Which of 10 crystals that contain arsenic has a density of 6.8 g/cm³, within 0.1 g/cm³, is determined by calculating the density of one candidate at a time with PBEsol+D3(BJ) in the unnamed plane-wave code.

The following table lists the mean atomic mass, already known, for each candidate.

```
candidate           mean atomic mass (u)
TiAs (NiAs type)                      61
InAs (zinc blende)                    95
AlAs (zinc blende)                    51
ScAs (rock salt)                      60
In3As (Cu3Au type)                   105
GaAs (zinc blende)                    72
As2Se (I4_1/amd)                      76
SnAs (rock salt)                      97
BAs (zinc blende)                     43
SbAs (R3m)                            98
```

For crystals that contain arsenic, earlier results indicate that the density is mostly higher where the mean atomic mass is higher. This trend is used to select the next candidate.

Starting with TiAs, the calculated density is 6.2 g/cm³.

As the result lies below the target, As2Se is chosen next for its higher mean atomic mass of 76 u. It yields 6.3 g/cm³.

With the value too low, the next choice is InAs, whose mean atomic mass of 95 u is higher. The calculation gives 5.8 g/cm³.

Against the rule of thumb, InAs lies further from the target than the previous candidate. The mean atomic mass is therefore not the only factor, and the search goes on. As the result lies below the target, In3As is chosen next for its higher mean atomic mass of 105 u. It yields 7.6 g/cm³.

From the last two results, a linear estimate locates the target at a mean atomic mass of about 101 u. SbAs, at 98 u, is the closest candidate left and gives 6.9 g/cm³.

This lies within the tolerance, which identifies this crystal as the one sought.